Finding a suitable maximum zone-centre phonon frequency without LO shift among crystals that contain carbon

In this example we search 11 crystals that contain carbon for one with a maximum zone-centre phonon frequency without LO shift of 1353 cm⁻¹, within 10 cm⁻¹. Each candidate's maximum zone-centre phonon frequency without LO shift is calculated in turn with MACE-MPA-0 in MACE. The table below lists the mean nearest-neighbour distance of each candidate, taken from earlier calculations.

\begin{tabular}{lrr}
\hline
candidate & structure & mean nearest-neighbour distance (Å) \\
\hline
NbC & P6\_3/mmc & 2.1296 \\
Si4Ge4PbC & R3m & 2.3192 \\
SrHfCO & P3m1 & 2.1542 \\
NbCrW2C4 & Pmm2 & 2.1561 \\
Ta2V2CN3 & P3m1 & 2.1083 \\
Co3HgC & Pm-3m & 2.0813 \\
Ti2NbCN2 & P3m1 & 2.1296 \\
Ti5CN4 & I4/m & 2.1121 \\
CdCO3 & R-3c & 1.5059 \\
Zr2Hf4P5C & Cm & 2.4832 \\
WSiC2 & Pmn2\_1 & 1.9095 \\
\hline
\end{tabular}

Among crystals that contain carbon, a larger mean nearest-neighbour distance has mostly gone with a lower maximum zone-centre phonon frequency without LO shift in earlier results, and this helps us decide what to try next. The first candidate is NbC. Its maximum zone-centre phonon frequency without LO shift comes out as 506 cm⁻¹. That is too low, so we pick a crystal with a smaller mean nearest-neighbour distance: CdCO3, whose mean nearest-neighbour distance is 1.5059 Å. It gives 1350 cm⁻¹. This lies within the tolerance, so we have found our crystal after two runs.